### Selecting from crystals that contain lithium by bulk modulus

Using MACE 0.3.16 with MACE-MPA-0, we go through 12 crystals that contain lithium, one at a time, to find a bulk modulus of 42.1 GPa within 5.0 GPa. Here is the formation energy of each candidate, as found in earlier calculations.

```
candidate     structure  formation energy (eV/atom)
Li4Cd2SiGeO8         Pm                     −2.1140
BaLi2MgAs2O8        P-3                     −2.2043
LiAlSn2O6            R3                     −2.1426
Li3Mg2             C2/m                     −0.0353
Li2ScBiS4          C2/m                     −1.2522
LiLaRu2O6          Imm2                     −1.8470
LiInTe2            P3m1                     −0.6032
Li2ZnSi3           P3m1                     −0.1060
SrLi2MgAsPO8         P3                     −2.4872
LiCuO2             R-3m                     −1.1475
Li2LaAl3         P6/mmm                     −0.3058
Li6SbAs            Amm2                     −0.6560
```

Earlier results for crystals that contain lithium show that those with a higher formation energy mostly have a lower bulk modulus. We use this to guide the choice.

1. First up is Li4Cd2SiGeO8. Its bulk modulus is 79.6 GPa.
2. Too high. We move to Li2ScBiS4, whose formation energy is higher at −1.2522 eV/atom, and get 43.0 GPa.

That lies close enough to 42.1 GPa, so this is the crystal the search was meant to find.